At which share of Zn replaced by Cd does the lattice parameter c of MgZn2O3 (Cm) reach 7.77 Å, within 0.03 Å? We answer this with SevenNet-l3i5 calculations in SevenNet 0.13.0. You can only run the calculation at the following settings: 0, 25, 50, 75 and 100 %.

The first run, at 100 %, gives 8.34 Å. Our first run sat at the end of the range of settings, and its value came out too high. Only settings on one side remain, so we try 75 % next, which gives 8.14 Å. Drawing a straight line through the last two results, we expect the target at about 29 %. We run at the closest available setting, 25 %, and get 7.91 Å. The last step went the right way but not far enough, so we go on to 0 %. It gives 7.76 Å. We are within the tolerance now, so the search stops here after four runs. By interpolation, the setting for exactly 7.77 Å is about 1.7 %.